## Selection of crystals of four elements by formation energy

Which of 10 crystals of four elements has a formation energy of -0.2920 eV/atom, within 0.0500 eV/atom? The formation energy is calculated for one candidate at a time with PBE+D3(BJ) in VASP 6.6.1.

Earlier calculations give the following mean nearest-neighbour distances for the candidates.

| candidate | structure | mean nearest-neighbour distance (Å) |
|---|---|---|
| NbWTe2S2 | P3m1 | 2.547 |
| AlInAsP | P3m1 | 2.471 |
| GaAuTeSe | P3m1 | 2.543 |
| ScNbBr2N2 | Pmm2 | 2.260 |
| NaP2HO6 | R32 | 1.718 |
| Ta2NbTe4Se2 | Cm | 2.645 |
| MgZn2Si3N6 | Cm | 1.779 |
| ScBi2SbTe6 | Cm | 2.966 |
| WSnSe3S | P3m1 | 2.604 |
| Cd2AsPTe6 | Cm | 2.590 |

Candidates are selected according to a trend among crystals of four elements: earlier results show that a larger mean nearest-neighbour distance mostly goes with a higher formation energy.

Starting with Cd2AsPTe6, the result is -0.0052 eV/atom.

Too high, so the search turns to a smaller mean nearest-neighbour distance, choosing AlInAsP (2.471 Å), which gives -0.2856 eV/atom.

This meets the target of -0.2920 eV/atom within the tolerance, so the crystal is the one looked for.